Finding a chosen lattice parameter a among crystals of space group Imm2 that contain arsenic

Using SevenNet with SevenNet-0+D3(BJ), candidates among 8 crystals of space group Imm2 that contain arsenic are calculated one by one until one has a lattice parameter a of 4.259 Å, within 0.007 Å.

Already available for all candidates is the mean atomic mass:

```
candidate,mean atomic mass (u)
Al5Sb4As,69.69
Ga2InAs3,79.84
AlIn2SbAs2,88.04
GaIn6As6P,88.51
Ga5Sb4As,91.06
In5Sb4As,113.61
Al2InAs3,65.59
Al2GaAsP2,43.43
```

Earlier results for crystals of space group Imm2 that contain arsenic show that those with a higher mean atomic mass mostly have a larger lattice parameter a. This guides the choice.

Run 1 is Al2InAs3. Result: 4.095 Å. To bring the value up, Ga2InAs3 is chosen (mean atomic mass 79.84 u, higher). Result: 4.106 Å. The result is below target. Next comes Ga5Sb4As, whose mean atomic mass is higher at 91.06 u, and it gives 4.258 Å. Ga5Sb4As meets the target with 4.258 Å, after three runs.